A target longitudinal speed of sound among crystals that contain zirconium

This search covers 8 crystals that contain zirconium. The target is a longitudinal speed of sound of 6.093 km/s, within 0.100 km/s. MACE-MPA-0 calculations in MACE 0.3.16 are run for one candidate at a time. The following table gives the mean atomic mass of all candidates. These values were available before the search.

| candidate | mean atomic mass (u) |
|---|---|
| Zr2GeO6 (P-3m1) | 39.0 |
| ZrTaCu (I4mm) | 111.9 |
| Zr3Hf3O2 (P1) | 105.1 |
| LuZrN2 (R-3m) | 73.6 |
| ZrNbSiC (R3m) | 56.1 |
| ZrNb5C6 (C2/m) | 52.3 |
| ZrHf3Si4 (Cmc2_1) | 92.4 |
| Zr2Hf2SnO10 (R-3m) | 54.5 |

Among crystals that contain zirconium, a higher mean atomic mass mostly goes with a lower longitudinal speed of sound. The search uses this rule to choose the next candidate.

Candidate one is Zr2GeO6. Its calculated longitudinal speed of sound is 7.253 km/s.

The result exceeds the target. So we choose ZrNbSiC, whose mean atomic mass is higher at 56.1 u. Its result is 6.143 km/s.

This is the crystal that was looked for. No further candidates need to be checked.